# The band gap of crystals of space group F-43m and the choice of a suitable crystal

Among 12 crystals of space group F-43m, one is sought whose band gap equals 3.74 eV within 0.20 eV. The candidates are calculated one after the other with r2SCAN in GPAW 26.7.0. Before these calculations, the structures were relaxed with PBEsol.

The candidates are listed below together with their known mean atomic mass.

\begin{tabular}{lr}
\hline
candidate & mean atomic mass (u) \\
\hline
BaCaZrTiO6 & 41.25 \\
CsRbMnF6 & 43.03 \\
KCaZrNbO6 & 35.93 \\
TiSiO4 & 23.32 \\
CsRbSnI6 & 122.05 \\
AlCoNiRu & 61.42 \\
Li2AgSb & 60.88 \\
Mg4TiSiO8 & 21.51 \\
AlW4S8 & 78.37 \\
Ga4CdSnO8 & 45.57 \\
SnSiO4 & 35.13 \\
ZnGa4CdO8 & 41.76 \\
\hline
\end{tabular}

The choice is guided by earlier results for crystals of space group F-43m: where the mean atomic mass is higher, the band gap mostly takes a smaller value.

Starting with CsRbSnI6, the calculated band gap is 0.18 eV. Since the value is too low, a candidate with a lower mean atomic mass is chosen, namely AlCoNiRu (61.42 u). The calculation gives 0.00 eV. The value for AlCoNiRu departs from the target, contrary to expectation from the mean atomic mass. Other factors evidently play a part. The search proceeds. To raise the result, the search moves to a lower mean atomic mass: Mg4TiSiO8, with 21.51 u, gives 5.20 eV. The last two results, joined by a straight line, point to a mean atomic mass of about 32.72 u. The nearest candidate left is SnSiO4 (35.13 u), which gives 3.75 eV. The search is thus complete: this crystal meets the requirement within the tolerance.